For ZrSi2O6 (C222), the biaxial strain in the (001) plane is varied until the density comes within 0.01 g/cm³ of 2.66 g/cm³. All runs use PBEsol in Quantum ESPRESSO. Only -2.4, -1.2, 0, +1.2 and +2.4 % can be used as settings.

First run: 2.62 g/cm³ at 0 %. The value so far is too low. It is known that stretching a crystal usually lowers its density. The next setting is therefore -2.4 %. It gives 2.67 g/cm³. This is within the tolerance of the target. The search ends. Interpolating between runs gives about -1.92 % for exactly 2.66 g/cm³.